## Crystals of space group Amm2: locating a crystal with a prescribed maximum instantaneous d-shell moment

We searched 10 crystals of space group Amm2 for a crystal whose maximum instantaneous d-shell moment equals 1.728 μB to within 0.020 μB, calculating one candidate at a time with PBEsol+DMFT in w2dynamics. These calculations were performed on structures previously relaxed with r2SCAN. The DMFT results are for the paramagnetic state at 600 K.

Earlier calculations had given the maximum lasting d-shell moment of every candidate. These values are collected in the following table.

| candidate | max. lasting moment of a d shell (μB) |
|---|---|
| TaMoSi2Ge2 | 0.1 |
| Ta2WMoN4 | 0.1 |
| VWB2 | 0.1 |
| NiCu2Sn | 0.1 |
| MnCu4HgGe2Te8 | 4.3 |
| Hf2TiTaN2 | 0.1 |
| ZrVW2N2 | 0.2 |
| Ti3Ag5 | 1.1 |
| TaNb2CN2 | 0.1 |
| Co5W | 0.6 |

Among crystals of space group Amm2, earlier results showed that the maximum instantaneous d-shell moment was mostly larger where the maximum lasting d-shell moment was larger, and candidates were chosen accordingly.

For Ti3Ag5, the first crystal calculated, the result was 1.915 μB. As the last result was too high, the search moved to a smaller maximum lasting d-shell moment and took ZrVW2N2 (0.2 μB), giving 1.799 μB. The value was above the target. A crystal with a smaller maximum lasting d-shell moment, TaMoSi2Ge2 at 0.1 μB, was calculated next and yielded 1.728 μB. This matched the target of 1.728 μB within the tolerance, so this crystal was the one being looked for.